Finding a crystal with a given ionisation energy among films that contain tellurium

Here is a search problem. Which of these 8 films that contain tellurium has an ionisation energy of 4.69 eV to within 0.04 eV? We answer it with CP2K at the rev-vdW-DF2 level, one candidate after another. Keep in mind that the geometries come from an earlier relaxation with PBEsol.

Earlier calculations give the band gap for each candidate, as listed here.

```
candidate,crystal structure,film,band gap (eV)
GeSnTe2(010),Cm,4.3 Å,0.51
Ge4SnTe5(010),Cm,6.3 Å,0.39
BaAl2Te4(100),I422,8.5 Å,1.99
Cd5TeSe2S2(100),Imm2,6.4 Å,1.58
Cu2GeTe3(100),Imm2,4.3 Å,0.47
GeSnSb2Te3Se2(010),Cm,11.8 Å,0.59
CdHgTeSe(11-20),R3m,8.9 Å,0.78
LiBiTeSe(100),Pmn2_1,8.9 Å,0.67
```

For films that contain tellurium, earlier results show the band gap and the ionisation energy mostly rising together, so a larger band gap suggests a higher ionisation energy. That guides our choice.

The first candidate is LiBiTeSe(100). Its ionisation energy comes out as 5.00 eV.

That's above the target. Next is Cu2GeTe3(100), whose band gap is smaller at 0.47 eV, and it gives 4.56 eV.

A straight line through the last two results puts the target at a band gap of about 0.53 eV. Of the remaining candidates, GeSnTe2(010) comes nearest (0.51 eV), and it gives 4.44 eV.

Contrary to what we expected, GeSnTe2(010) is further from the target. Clearly, more than the band gap matters. Being below the target, the result points to a larger band gap. For GeSnSb2Te3Se2(010) (band gap 0.59 eV), the calculation gave 4.67 eV.

That matches the target of 4.69 eV, so the search ends with this crystal.